**Searching crystals of space group Fm-3m for a wanted maximum zone-centre phonon frequency without LO shift**

Let's search 12 crystals of space group Fm-3m for one whose maximum zone-centre phonon frequency without LO shift comes to 415 cm⁻¹, within 30 cm⁻¹, calculating one candidate at a time with PBEsol in CP2K 2026.2. Earlier calculations have the volume per atom for all the candidates, listed below.

| candidate | volume per atom (Å³) |
|---|---|
| Rb2TaNbO6 | 13.1 |
| NbMo3 | 16.0 |
| RbK2BiI6 | 53.5 |
| Ba2TaGaO6 | 13.1 |
| Li3Bi | 19.0 |
| YPb2PS6 | 22.2 |
| TiGe2SnO6 | 12.4 |
| KLaTi2O6 | 11.8 |
| Ba2ZrNbO6 | 14.3 |
| TaPb2BiO6 | 15.6 |
| Sr3Ga | 37.2 |
| BaSrHf2O6 | 14.0 |

We can lean on earlier results here. For crystals of space group Fm-3m, a larger volume per atom mostly comes with a lower maximum zone-centre phonon frequency without LO shift.

The first candidate is BaSrHf2O6, and it gives 819 cm⁻¹.

The result exceeds the target, and the search turns to a larger volume per atom. The choice is Sr3Ga, at 37.2 Å³, which yields 117 cm⁻¹.

Below the target. Next is YPb2PS6, whose volume per atom is smaller at 22.2 Å³, giving 411 cm⁻¹.

Here we have it: this crystal is the one we wanted.